Which strain along [001] under uniaxial stress gives LiAgGeO3 (Pmm2) a uniaxial stress of -0.23 GPa, within 0.02 GPa? This is found by calculation, with PBE in VASP 6.6.1. Runs are possible only at -1, -0.5, +0.5 and +1 %.

The search begins at -0.5 %, which gives -0.12 GPa.

So far the result is too high. It is known that more stretching needs more tensile stress. The search therefore moves to -1 %, which gives -0.22 GPa. The result is within the tolerance. The search is complete after two runs.